Finding a target formation energy among crystals of four elements

The search covers 10 crystals of four elements and looks for a formation energy of -2.63 eV/atom ± 0.09 eV/atom. Each candidate gets its own PBEsol calculation in GPAW. Earlier calculations give the mean nearest-neighbour distance of each candidate:

| candidate | structure | mean nearest-neighbour distance (Å) |
|---|---|---|
| HfSi2SnO8 | I-4 | 1.744 |
| KScNb2O6 | I-42m | 2.095 |
| Sc6AlB2Sb | P4/mmm | 2.476 |
| ZrSn3Se2S6 | Cm | 2.560 |
| CoNiPdPt | Pmmm | 2.602 |
| Cd3HgSe2S2 | P3m1 | 2.565 |
| Na2BiPO6 | R-3 | 1.877 |
| Zn2CdTe2Se | P3m1 | 2.568 |
| MgZnSeS | P4/mmm | 2.600 |
| Al6CoNiRu | P3m1 | 2.439 |

For crystals of four elements, earlier results link a larger mean nearest-neighbour distance to a higher formation energy in most cases. The search uses this to pick candidates.

The first calculation treats Al6CoNiRu and yields -0.32 eV/atom.

That is too high, so the next candidate has a smaller mean nearest-neighbour distance: HfSi2SnO8, at 1.744 Å. It gives -2.64 eV/atom.

This is the crystal sought. The search takes two runs in all.